**Volume per atom of CrNiAs (P-62m) as a function of biaxial strain in the (0001) plane**

Search over biaxial strain in the (0001) plane for CrNiAs (P-62m). Goal: volume per atom = 13.32 Å³ within 0.03 Å³. Runs: PBE, the unnamed code. Runs are available only at -3.6, -2.4, -1.2 and 0 %.

Initial setting 0 %, result 13.47 Å³. -2.4 % was chosen next because stretching a crystal usually gives it more volume and the value so far is too high. It gives 13.13 Å³. A line through the last two results gives about -1.1 %. Nearest setting is -1.2 %, result 13.31 Å³. At -1.2 %: 13.31 Å³. Meets 13.32 Å³. Search closed after three runs.